# Crystals of space group C2/m that contain tin: selecting by minimum direct gap

Which of these 10 crystals of space group C2/m that contain tin has a minimum direct gap of 0.489 eV, within 0.100 eV? Each candidate is calculated in turn, with r2SCAN in VASP. The crystal structures were relaxed beforehand with a different method, PBEsol. The mean atomic mass is known for all of them. It is listed below.

```
candidate   mean atomic mass (u)
Al2Ga2SnO8                  33.9
Zn2Sn3O8                    47.3
Zn2GeSn2O8                  43.8
Sr2HfSnN4                   66.1
SiGe2SnO8                   35.0
Si3SnO8                     27.6
ZnSnO3                      46.4
GeSn3O8                     46.4
Hf4SnO10                    66.2
SnPb4Te3S2                 139.4
```

Earlier data on crystals of space group C2/m that contain tin help here. Those with a higher mean atomic mass tend to have a smaller minimum direct gap. So the mean atomic mass points to the next candidate. For Al2Ga2SnO8, the first candidate, the calculation gives 3.491 eV. The last result is too high. So a crystal with a higher mean atomic mass is next: Hf4SnO10, with 66.2 u. It gives 3.302 eV. Too high. Next comes a crystal with a higher mean atomic mass, SnPb4Te3S2 (139.4 u). Result: 0.259 eV. After three runs, no crystal was found. The wanted crystal should have a mean atomic mass from 66.2 u to 139.4 u. This follows from the results and from the rule that guided the search. None of the remaining candidates falls in that window. The nearest value came from SnPb4Te3S2: 0.259 eV.